Matching a target maximum atomic spin moment within crystals that contain gallium

The task is to find, among 10 crystals that contain gallium, one with a maximum atomic spin moment of 2.99 μB to within 0.04 μB. I run LDA in CP2K for one candidate after another. I took the structures from an earlier relaxation with PBEsol. I list below the known density of states near the Fermi level of the candidates, as obtained in earlier calculations.

```
candidate           DOS within 0.2 eV of the Fermi level (states/eV per atom)
Mn2GaCo4Si (R-3m)                                                        0.40
MnGaCo2 (Heusler)                                                        0.59
MnGa (P4/mmm)                                                            0.47
Mn2GaCo4Sn (R-3m)                                                        0.49
MnGaNi2 (I4/mmm)                                                         0.45
GaFeCo2 (Heusler)                                                        0.31
GaFe2Co3 (P4/mmm)                                                        0.45
GaFe6Sn (P4/mmm)                                                         0.53
GaIn2FeTe6 (P-6m2)                                                       0.87
MnGaFeAs (P2_1)                                                          0.67
```

Earlier results for crystals that contain gallium show that those with a higher density of states near the Fermi level mostly have a smaller value of maximum atomic spin moment. I use this to choose the next candidate.

My first run is for MnGa, and the result is 2.66 μB. That is too low, so I take a crystal with a lower density of states near the Fermi level next: Mn2GaCo4Si, whose density of states near the Fermi level is 0.40 states/eV per atom. It gives 3.02 μB. The result lies within the tolerance, so this crystal is the one sought.